**A target maximum zone-centre phonon frequency without LO shift among crystals that contain phosphorus**

This section searches 9 crystals that contain phosphorus for a maximum zone-centre phonon frequency without LO shift of 272.26 cm⁻¹ within 6.00 cm⁻¹. Each candidate is calculated in turn with PBE in SIESTA.

For each candidate, the bulk modulus is already known from earlier calculations:

| candidate | structure | bulk modulus (GPa) |
|---|---|---|
| AlGaSbP | R3m | 60.2 |
| Mg3P2 | P-3m1 | 60.0 |
| Al2PN | P3m1 | 106.2 |
| AlIn2AsP2 | P3m1 | 60.9 |
| NaHgP | P6_3mc | 36.0 |
| AlInP2 | R3m | 68.7 |
| AlIn2AsP2 | I-4m2 | 63.4 |
| NaHgP | P4/nmm | 40.8 |
| NbP | I4_1md | 187.8 |

For crystals that contain phosphorus, earlier results link a higher bulk modulus to a mostly higher maximum zone-centre phonon frequency without LO shift, and the search relies on this link.

The first candidate is Mg3P2, and its maximum zone-centre phonon frequency without LO shift comes out as 336.52 cm⁻¹. Since the result is too high, the next candidate has a lower bulk modulus. We choose NaHgP (P6_3mc) (36.0 GPa) and obtain 236.76 cm⁻¹. From a linear estimate through the last two results, the target lies at a bulk modulus of about 44.5 GPa. The closest remaining crystal, NaHgP (P4/nmm) (40.8 GPa), gives 269.05 cm⁻¹. With this value within the tolerance, the search has found its crystal after three runs.